Here the task is to pick, out of 14 crystals that contain indium, one whose formation energy is -3.311 eV/atom, within 0.080 eV/atom. Each candidate is run separately with r2SCAN in GPAW.

Below is the mean atomic mass of each candidate, which is known in advance.

| candidate | structure | mean atomic mass (u) |
|---|---|---|
| NaInS2 | I-42d | 50.5 |
| Al5In3Sb3As2P3 | Pm | 68.0 |
| InAgSn | P3m1 | 113.8 |
| Al2InSb3 | Imm2 | 89.0 |
| Sc4InN5 | I4/m | 36.5 |
| SrIn2Si2 | I4/mmm | 74.7 |
| InBSbAs | R3m | 80.6 |
| In3CuAg2Sn2 | Pm | 107.6 |
| InAgAu | R3m | 139.9 |
| Sc3Al2InN6 | P-1 | 32.3 |
| GaIn5As6 | P-4m2 | 91.1 |
| In3WMo2O12 | C2/m | 50.7 |
| Sc3InO6 | Pc | 34.6 |
| InSnTe2 | P4/mmm | 122.2 |

Going by earlier results for crystals that contain indium, those with a higher mean atomic mass mostly have a higher formation energy. This guides which one to try.

For In3WMo2O12, the first candidate, the calculation gives -1.981 eV/atom. That is too high, so a crystal with a lower mean atomic mass comes next: Sc3InO6, whose mean atomic mass is 34.6 u. It gives -3.291 eV/atom. It falls within the tolerance, so the crystal has been found.